### Finding the strain along [0001] under uniaxial stress that gives WSi2 (P6_222) the wanted median optical transition energy

We seek the strain along [0001] under uniaxial stress at which WSi2 (P6_222) attains a median optical transition energy of 3.88 eV to within 0.01 eV, determining it through r2SCAN (shifted to the HSE06 gap) calculations in VASP. Only the settings -1, 0, +1 and +2 % are accessible to the calculations, which restricts the comparison to these points.

Starting at 0 %, one obtains 3.82 eV. Being too low, the value calls for a second run to find the direction, and at +1 % this yields 3.88 eV. The result is therefore close enough to the target, and the search concluded after two runs.